We require the strain along a shortest lattice vector under uniaxial stress that brings the band gap of As4Se3S3 (single layer) to 1.665 eV (tolerance 0.009 eV). Runs were made with VASP 6.6.1 at the PBEsol level. Only the settings 0, +1, +2 and +4 % are available for calculation.

We began at 0 %, which gives 1.624 eV. The initial run was made at a limit of the range, and its value is below the target. With only one side left to explore, the next run is +2 %. The result is 1.716 eV. A straight line through the last two runs suggests +0.9 %. The nearest setting that can be used is +1 %, giving 1.671 eV. This is within tolerance of the target, so the search ends after three runs.